# FeB4 (Pnnm): locating the pressure that yields a chosen lattice parameter c

For FeB4 (Pnnm), the pressure is sought at which the lattice parameter c equals 3.016 Å to within 0.002 Å. The lattice parameter c is calculated with PBE using SIESTA. It should be recorded that runs were possible at 0, 2.5, 5, 7.5 and 10 GPa and at no other settings.

The series began at 10 GPa, with a result of 2.977 Å.

It is known that pressure usually shortens the lattice parameters. As the present value is too low, the search moved to 5 GPa, which gave 2.995 Å.

A straight line through the last two runs reaches the target at about −0.8 GPa. The nearest available setting, 0 GPa, gave 3.015 Å.

This result falls within the accepted tolerance around the target of 3.016 Å. No further setting was tested.